Screening crystals that contain silicon for a target minimum direct gap

Which of 12 crystals that contain silicon has a minimum direct gap of 5.252 eV, within 0.200 eV? Runs with AM05 in Quantum ESPRESSO test one candidate at a time. The volume per atom of every candidate is known from earlier calculations:

| candidate | volume per atom (Å³) |
|---|---|
| Si3Ge (P-4m2) | 20.691 |
| ZnSiN2 (P3m1) | 10.457 |
| HfSi5N8 (F-43m) | 9.187 |
| SiO2 (rutile) | 7.870 |
| SiO2 (Fd-3m) | 17.175 |
| ZnCdSi2O6 (R3) | 10.406 |
| Si3N4 (I-43d) | 9.659 |
| SiSn (zinc blende) | 27.079 |
| TiSiC2 (P-4m2) | 11.651 |
| ZrPdSi (half-Heusler) | 18.275 |
| Si3N4 (Fd-3m) | 8.321 |
| GeSiC2 (P-4m2) | 11.105 |

Earlier results for crystals that contain silicon show a trend. Those with a larger volume per atom mostly have a smaller minimum direct gap. This guides the choice of candidates.

The first candidate, GeSiC2, gives 1.746 eV. Below the target. Next candidate: Si3N4 (Fd-3m), with a smaller volume per atom of 8.321 Å³. Result: 3.284 eV. This is too low. The next choice is SiO2 (rutile), whose volume per atom is smaller, at 7.870 Å³. It gives 5.326 eV. The result is within the tolerance. This crystal is the answer. The search took three runs.